At which pressure does the band gap of CsPt2Se3 (R-3m) come to 0.88 eV, within 0.01 eV? We answer this with PBE runs in GPAW. We can run the calculations only at 0, 2, 4 and 6 GPa.

We start at 0 GPa and get 1.03 eV. At the extreme setting tried first, the value is too high, so only one direction is open. The next run takes 2 GPa and returns 0.95 eV.

We fit a straight line to the last two runs, which hits the target near 3.7 GPa. The run at 4 GPa, closest to that, gives 0.88 eV. That is within the tolerance. The search takes three runs in total.